Density of Y (hcp) as a function of pressure

This search uses SCAN in GPAW 26.7.0 to find out at which pressure the density of Y (hcp) comes to 4.66 g/cm³, within 0.02 g/cm³. For this, the options are 0, 1, 2 and 4 GPa, with nothing outside that list.

The first run, at 0 GPa, gives 4.44 g/cm³.

The value so far is too low. Since pressure raises the density, the next run uses 2 GPa, which gives 4.65 g/cm³.

This is close enough to 4.66 g/cm³, and the search ends.